Screening crystals of space group P-4m2 for a prescribed formation energy

Which of the 11 crystals of space group P-4m2 has a formation energy of -0.8489 eV/atom? A result within 0.1000 eV/atom is accepted, and the formation energy is obtained for each candidate separately from SevenNet-l3i5+D3(BJ) calculations in SevenNet 0.13.0. Earlier calculations give the mean nearest-neighbour distance of the candidates, which is tabulated below.

| candidate | mean nearest-neighbour distance (Å) |
|---|---|
| Ga2SbAs | 2.52 |
| In2SbAs | 2.73 |
| K3NaTa2Nb2O12 | 2.14 |
| HfSiO4 | 1.88 |
| HgIF | 2.54 |
| KNa3Se2 | 2.99 |
| LaNbO4 | 2.19 |
| HfSnO4 | 2.04 |
| KNa3Ta2Nb2O12 | 2.13 |
| SiSnS4 | 2.29 |
| Zr3HfO8 | 2.09 |

For crystals of space group P-4m2, earlier results indicate that the formation energy is mostly higher where the mean nearest-neighbour distance is larger. This trend is used in choosing the next candidate.

The search is begun with Ga2SbAs, for which -0.1796 eV/atom is obtained. As the result is too high, LaNbO4 is taken next, its mean nearest-neighbour distance of 2.19 Å being smaller. The calculation gives -2.8242 eV/atom. As the result is too low, SiSnS4 is taken next, its mean nearest-neighbour distance of 2.29 Å being larger. The calculation gives -0.5014 eV/atom. On the basis of the results obtained and the rule used to guide the search, the required crystal is expected to have a mean nearest-neighbour distance between 2.19 Å and 2.29 Å. None of the candidates not yet calculated falls within this interval. The closest value found is that of SiSnS4, -0.5014 eV/atom, and the search is therefore ended after three runs.